**AlGa5P6 (P3m1): finding the strain along [1-100] under uniaxial stress that gives a wanted minimum direct gap**

This entry tracks a search for the strain along [1-100] under uniaxial stress that brings the minimum direct gap of AlGa5P6 (P3m1) to 2.165 eV, within 0.003 eV, using HSE06@PBE calculations in GPAW 26.7.0. The crystal structures were relaxed beforehand with PBE, a different method from the one used for the values here. Calculations are available only at the following settings: -1, -0.5, 0, +0.5 and +1 %.

A first calculation at 0 % yields 2.148 eV. This falls short of the target, but a single run cannot tell which way to go. A second run at -0.5 % gives 2.158 eV. A straight-line estimate through the last two runs lands at about -0.85 %. Since -1 % is the nearest available setting, that was run next, giving 2.166 eV. That meets the target within the tolerance, which ends the search after three runs.

The runs described in this entry are summarised below, in the order in which they were run.

```
strain (%)  minimum direct gap (eV)
0                             2.148
-0.5                          2.158
-1                            2.166
```